### Finding the biaxial strain in the (001) plane at which Ga4Sb3P (P-43m) reaches a target density

The aim here is to find the biaxial strain in the (001) plane at which the density of Ga4Sb3P (P-43m) equals 5.31 g/cm³ to within 0.01 g/cm³. The calculations use PBEsol as implemented in Quantum ESPRESSO. Calculations are available only at -0.5, 0, +0.5 and +1 %.

Beginning at 0 %, the calculation returns 5.36 g/cm³.

So far the value is too high. It is known that stretching a crystal usually lowers its density. The next run accordingly used +1 % and obtained 5.30 g/cm³. This meets the target 5.31 g/cm³ within the tolerance, and no further run is needed.